The question here is at which strain along [110] under uniaxial stress the volume per atom of Si (diamond) reaches 20.44 Å³, within 0.02 Å³. It is answered with SCC-DFTB calculations in DFTB+. Calculations for this entry are available only at -2, -1, 0, +1 and +2 %.

The first run, at 0 %, gives 20.34 Å³. Given that stretching a crystal usually gives it more volume, a result that is too low calls for a move toward +1 %. The run there gives 20.45 Å³. This meets the target of 20.44 Å³ within the tolerance, and the search is complete.